## Finding the biaxial strain in the (0001) plane at which Zn2GeSnO6 (R3) reaches a wanted volume per atom

Using GPAW with LDA, we search for the biaxial strain in the (0001) plane at which the volume per atom of Zn2GeSnO6 (R3) equals 9.96 Å³, allowing 0.03 Å³. Runs can be performed at -2.4, -1.2, 0, +1.2 and +2.4 %, but not at any intermediate setting.

The first calculation, at 0 %, yields 10.24 Å³. Because stretching a crystal usually gives it more volume, a value that is too high points toward -1.2 %. That run gives 10.11 Å³. A linear estimate from the last two results points to about -2.6 %, so we run at -2.4 % and obtain 9.97 Å³. That result meets the target of 9.96 Å³ within the tolerance, and we stop after three runs.